## Adjusting strain along [111] under uniaxial stress to reach a target maximum zone-centre phonon frequency without LO shift in AcH2 (fluorite)

For AcH2 (fluorite), we look for the strain along [111] under uniaxial stress that gives a maximum zone-centre phonon frequency without LO shift of 954.4 cm⁻¹ within 1.0 cm⁻¹. The maximum zone-centre phonon frequency without LO shift is calculated with PBEsol, using VASP. The available settings are -2.25, -1.5, -0.75 and 0 %. Values between them cannot be run.

We start at 0 %. The result is 947.5 cm⁻¹.

The result of the first run, made at the edge of the range of settings, was below the target. This leaves settings on one side only. Of these, -0.75 % is run next, with the result 954.6 cm⁻¹. This is within the tolerance, so the search ends.